Using PBEsol in Quantum ESPRESSO, we calculate the Grüneisen parameter of 12 crystals that contain cadmium one by one until a value of 0.545, within 0.060, turns up.

The candidates and their Debye temperature, as found in earlier calculations, are these:

```json
[
  {"candidate": "BeCd3Te4", "structure": "P-43m", "elastic Debye temperature (K)": 186.95},
  {"candidate": "SrCd", "structure": "CsCl type", "elastic Debye temperature (K)": 192.21},
  {"candidate": "CaCdF4", "structure": "P4/mmm", "elastic Debye temperature (K)": 386.82},
  {"candidate": "Al2CdTe4", "structure": "I-4", "elastic Debye temperature (K)": 193.52},
  {"candidate": "ZnCdTe2", "structure": "R3m", "elastic Debye temperature (K)": 186.33},
  {"candidate": "CdHgS2", "structure": "R3m", "elastic Debye temperature (K)": 185.91},
  {"candidate": "ZnCdTe2", "structure": "P3m1", "elastic Debye temperature (K)": 183.86},
  {"candidate": "CaCd2As2", "structure": "P-3m1", "elastic Debye temperature (K)": 268.01},
  {"candidate": "SrCd3O4", "structure": "Pm-3m", "elastic Debye temperature (K)": 382.67},
  {"candidate": "CdPtF6", "structure": "R-3", "elastic Debye temperature (K)": 215.16},
  {"candidate": "ZnCd3Te4", "structure": "P-43m", "elastic Debye temperature (K)": 173.13},
  {"candidate": "ZnCdSe2", "structure": "P-4m2", "elastic Debye temperature (K)": 220.18}
]
```

Earlier results for crystals that contain cadmium show that those with a higher Debye temperature mostly have a larger Grüneisen parameter. We use this to guide the choice. The calculation for ZnCdSe2, our first candidate, gives a Grüneisen parameter of 0.643. That result is too high, so a crystal with a lower Debye temperature comes next: CdPtF6, whose Debye temperature is 215.16 K. It gives 0.530. That matches the target within the tolerance. This crystal is the one we were looking for.